The aim here is to find the biaxial strain in the (001) plane at which the volume per atom of WMo3N2 (Cm) reaches 11.81 Å³, within 0.01 Å³. This is done with calculations using PBEsol in Quantum ESPRESSO 7.5. No settings other than -0.5, 0, +0.5 and +1 % can be used in the calculations.

The search starts at +0.5 %, where the result is 11.87 Å³. The current result is too high. From physics it is known that stretching a crystal usually gives it more volume. Following this, the next run used -0.5 % and gave 11.77 Å³. A straight line through the last two runs reaches the target at about -0.10 %. The nearest setting available is 0 %, which gives 11.81 Å³. The result is within the tolerance, so the search is complete after three runs.